The task here is to find the pressure that brings the mean nearest-neighbour distance of HfPbO3 (cubic perovskite) to 2.223 Å, with a tolerance of 0.001 Å. The answer comes from calculations with PBE using VASP. Calculations are available only at the following settings: 0, 2, 4 and 6 GPa.

Our starting point is 0 GPa, which gives 2.248 Å. The value so far is too high. Since pressure usually brings the atoms closer together, the next setting should lie on the side this indicates, so we try 4 GPa. It gives 2.231 Å. A straight line through the last two runs reaches the target at about 5.9 GPa. The nearest available setting is 6 GPa, which gives 2.223 Å. That is close enough to 2.223 Å, and the search stops after three runs.